The task here is to find the share of Te replaced by S at which MgZnCd2Te4 (I-4) has a Debye temperature of 191.5 K, allowing 4.0 K either way. The calculations use PET-OMat-S in UPET. The settings at which I am able to carry out runs are 25, 50, 75 and 100 %.

A run at 75 % comes first, and it yields 238.6 K. The value so far is too high, but I do not yet know which way to go. A second run at 100 % gives 274.1 K.

From the last two runs, a straight line suggests about 42 %. I take 50 %, the nearest available setting, which gives 214.7 K. If I draw a straight line through the last two results, it meets the target near 30 %. I run the closest available setting, 25 %, and obtain 193.3 K. This result lies within the tolerance of the target value, so no further run is needed.